The question is at which share of In replaced by Al the lattice parameter c of InSe (C2/m) reaches 5.624 Å, within 0.030 Å. I answer it with r2SCAN+D3(BJ) calculations in the unnamed plane-wave code. Keep in mind that the setup allows 0, 25, 50 and 75 % and nothing else.

My first run is at 25 %. It gives 6.035 Å. The value lies above the target. To find the direction, I add a run at 50 %, which gives 5.826 Å. A straight line through the last two results points to about 74 %. I run 75 %, the closest setting available, and it gives 5.610 Å. This meets the target 5.624 Å within the tolerance, so no further runs are needed.